### Screening crystals of three elements by maximum zone-centre phonon frequency without LO shift

To find a crystal with a maximum zone-centre phonon frequency without LO shift of 687.3 cm⁻¹, within 20.0 cm⁻¹, among 14 crystals of three elements, we calculate the maximum zone-centre phonon frequency without LO shift of the candidates one by one, with HSE06 in the unnamed plane-wave code.

The table below gives the mean nearest-neighbour distance of the candidates, as found in earlier calculations.

```
candidate	structure	mean nearest-neighbour distance (Å)
TaAl10W	P312	2.7561
Cd2SiO4	I4/mmm	1.9229
V2FeMo	Heusler	2.5464
Hf2TaC3	I4/mmm	2.2503
NbGaN2	P3m1	1.9819
Nb2V3Mo	R-3m	2.6671
Bi2SeO2	I4/mmm	2.5027
VCo2Si2	I4/mmm	2.2799
Mg3ZnTe4	P-43m	2.7265
Al4Ni3Pt	Cmmm	2.5088
GaAgO2	R-3m	2.0221
NiAu2Sn	P4/mmm	2.7894
MgSc3O	Pm-3m	2.4232
ZrSiO4	I4_1/amd	1.7073
```

Earlier results for crystals of three elements show that those with a larger mean nearest-neighbour distance mostly have a lower maximum zone-centre phonon frequency without LO shift, and this guides the choice.

The first candidate is Nb2V3Mo, and its maximum zone-centre phonon frequency without LO shift comes out as 387.4 cm⁻¹.

That is too low, so we turn to a crystal with a smaller mean nearest-neighbour distance: VCo2Si2, whose mean nearest-neighbour distance is 2.2799 Å. It gives 587.2 cm⁻¹.

If we draw a straight line through the last two results, the target falls at a mean nearest-neighbour distance of roughly 2.0859 Å. The closest candidate left is GaAgO2, at 2.0221 Å, which yields 675.1 cm⁻¹.

That matches the target of 687.3 cm⁻¹, so this crystal is the one sought.